### Which biaxial strain in the (0001) plane gives Ga5InSbAs5 (P3m1) the wanted density

This search sought the biaxial strain in the (0001) plane giving Ga5InSbAs5 (P3m1) a density of 5.72 g/cm³, within 0.02 g/cm³. All runs used LDA with VASP. Runs were possible only at -2.4, -1.2, 0, +1.2 and +2.4 %.

Run 1 was made at 0 % and gave 5.55 g/cm³. The value so far was too low. Since stretching a crystal usually lowers its density, the next run used −2.4 %, which gave 5.76 g/cm³. Since the results at −2.4 % and 0 % bracketed the target, −1.2 % was tried next and gave 5.66 g/cm³. No available setting satisfied the tolerance. The two neighbouring runs, −2.4 % and −1.2 %, enclosed 5.72 g/cm³ between them. The nearer result belonged to −2.4 % (5.76 g/cm³), and linear interpolation indicated about −1.9 %.